Suppose we need a density of states near the Fermi level of 2.433 states/eV per atom, within 0.040 states/eV per atom, and have 11 films that contain titanium to choose from. Using PBE in VASP, we calculate the density of states near the Fermi level of one candidate after another. We start from the mean nearest-neighbour distance values of the candidates, which come from earlier calculations:

```json
[
  {"candidate": "TiTaO4(010)", "crystal structure": "Cmmm", "film": "13.6 Å", "mean nearest-neighbour distance (Å)": 1.98},
  {"candidate": "Ti2Al(11-20)", "crystal structure": "–", "film": "9 Å, Al at the surface", "mean nearest-neighbour distance (Å)": 2.79},
  {"candidate": "Ti2Ag(001)", "crystal structure": "I4/mmm", "film": "6.0 Å", "mean nearest-neighbour distance (Å)": 2.88},
  {"candidate": "TiPdGe(10-10)", "crystal structure": "P-62m", "film": "3.8 Å", "mean nearest-neighbour distance (Å)": 2.57},
  {"candidate": "TiAl3(100)", "crystal structure": "I4/mmm", "film": "7.7 Å", "mean nearest-neighbour distance (Å)": 2.72},
  {"candidate": "Ti5C2N3(010)", "crystal structure": "Immm", "film": "6.4 Å", "mean nearest-neighbour distance (Å)": 2.08},
  {"candidate": "TiTa2Si4Ge2(001)", "crystal structure": "C222", "film": "20.1 Å", "mean nearest-neighbour distance (Å)": 2.60},
  {"candidate": "Ti2CN(110)", "crystal structure": "P4/mmm", "film": "10.7 Å", "mean nearest-neighbour distance (Å)": 2.08},
  {"candidate": "Ti3Te4(001)", "crystal structure": "C2/m", "film": "6.2 Å", "mean nearest-neighbour distance (Å)": 2.64},
  {"candidate": "Ti2RuRe(110)", "crystal structure": "Heusler", "film": "8.8 Å", "mean nearest-neighbour distance (Å)": 2.63},
  {"candidate": "TiWO4(100)", "crystal structure": "Cmmm", "film": "6.7 Å", "mean nearest-neighbour distance (Å)": 1.89}
]
```

Among films that contain titanium, a larger mean nearest-neighbour distance mostly goes with a higher density of states near the Fermi level, according to earlier results. This helps us choose.

Candidate one is TiPdGe(10-10), and its density of states near the Fermi level is 1.314 states/eV per atom. Too low. We pick a crystal with a larger mean nearest-neighbour distance, Ti2Ag(001) (2.88 Å), and get 2.407 states/eV per atom. Ti2Ag(001) gives 2.407 states/eV per atom, close enough to 2.433 states/eV per atom, so the search ends here after two runs.